**Selecting from crystals of four elements by density of states near the Fermi level**

Task: among 10 crystals of four elements, find one whose density of states near the Fermi level is 0.16 states/eV per atom, within 0.01 states/eV per atom. Candidates are computed one after another. We use LAK in VASP. The structures used here come from a relaxation with r2SCAN+D3(BJ).

Below, each candidate appears with its known mean atomic mass.

```
candidate	structure	mean atomic mass (u)
TiMoTe2Se2	P3m1	93
ReSnSeS3	P3m1	80
Sr2CuBr2O2	I4/mmm	62
ZrHfSnTe6	P3m1	128
TaMoTe2Se2	P3m1	115
Hg2GeSnO5	P3m1	75
NbMoTe2Se2	P3m1	100
ZrTaSnSe6	P3m1	96
Hg2SnPbO5	P3m1	90
TiWTe2Se2	P-6m2	107
```

We limit the rule to crystals of four elements. For these, earlier results show that a higher mean atomic mass mostly means a higher density of states near the Fermi level. The next candidate is chosen accordingly.

1. The first calculation is for TiWTe2Se2. It yields 0.28 states/eV per atom.
2. The value is too high. We choose Hg2SnPbO5, whose mean atomic mass is lower, at 90 u. It returns 0.17 states/eV per atom.

This crystal fits. The search is complete after two runs.